### Finding the thickness of a film with (010) faces at which CsGeBr2Cl (Cm) attains a chosen electron affinity

I sought the thickness of a film with (010) faces at which the electron affinity of CsGeBr2Cl (Cm) reaches 2.659 eV within 0.050 eV, using r2SCAN calculations in VASP 6.6.1. Calculations can be carried out only at the following settings: 4, 8, 12 and 16 Å.

The initial calculation at 16 Å resulted in 3.165 eV. Starting from an extreme setting gave a value that was too high. With every remaining setting on one side, 12 Å was tried next, and the result was 2.980 eV. The result approached the target but did not reach it. Going on to 8 Å gave 2.675 eV. This is close enough to 2.659 eV to fall within the tolerance, so no further runs were needed.